We search 15 crystals of space group P-3m1 for one with a maximum zone-centre phonon frequency without LO shift of 742.05 cm⁻¹, allowing 20.00 cm⁻¹ either way. Each candidate is calculated on its own, with PBE in VASP.

Before we start, it helps to look at the volume per atom of each candidate. These values come from earlier calculations:

```
candidate   volume per atom (Å³)
Sc2O3                      11.28
BaSrMg4As4                 26.49
Rb2HfF6                    18.37
AlGaCu2S4                  19.41
BaSrMg4Sb4                 31.92
NbMoN2                     10.47
NaLiV2O4                    9.01
CeCuSiH                    15.05
Rb2GeF6                    16.95
Mg2PbSe3                   23.83
Ag3IBr2                    26.31
Hg3SeS2                    22.61
Mg2CdN2                    13.05
Ba3Nb2ZnO9                 14.06
BaSrMg4P4                  24.39
```

To choose well, we use what earlier results show for crystals of space group P-3m1, namely that a larger volume per atom mostly comes with a lower maximum zone-centre phonon frequency without LO shift.

We start with BaSrMg4As4. Its maximum zone-centre phonon frequency without LO shift comes out as 287.21 cm⁻¹. We are below the target, which points to a smaller volume per atom. The next candidate is Mg2CdN2, with a volume per atom of 13.05 Å³, and it gives 484.13 cm⁻¹. Too low. So we look for a smaller volume per atom and choose NaLiV2O4, at 9.01 Å³. Its result is 743.56 cm⁻¹. So this is the crystal we were looking for, and the search stops here after three runs.